Among 12 crystals of space group C2/m, I searched for one whose minimum direct gap is 6.58 eV to within 0.05 eV. Each candidate was calculated separately with HSE06 in VASP. The crystal structures were relaxed beforehand with r2SCAN+D3(BJ). I list the candidates with their mean atomic mass, which was available before the search.

```
candidate,mean atomic mass (u)
CaMg2Cl6,33
ZrHf3Se8,105
Bi4Sb2Te9,149
Bi6Te7Se2,154
BiSbTe2Se,133
Sb6Te7Se2,119
BiSbS3,85
Sb2Se3,96
Pt3SnSe8,111
BiSbTe3,143
Sb2S3,68
Sb2Te3,125
```

Earlier results for crystals of space group C2/m link the two properties: a higher mean atomic mass mostly means a smaller minimum direct gap. I pick the candidate accordingly.

I began with Bi6Te7Se2, whose minimum direct gap I calculated as 0.90 eV.

Since the value falls short of the target, I took CaMg2Cl6, whose mean atomic mass is lower at 33 u. The result was 6.55 eV.

That matches the target of 6.58 eV within the tolerance, so this is the crystal I was after.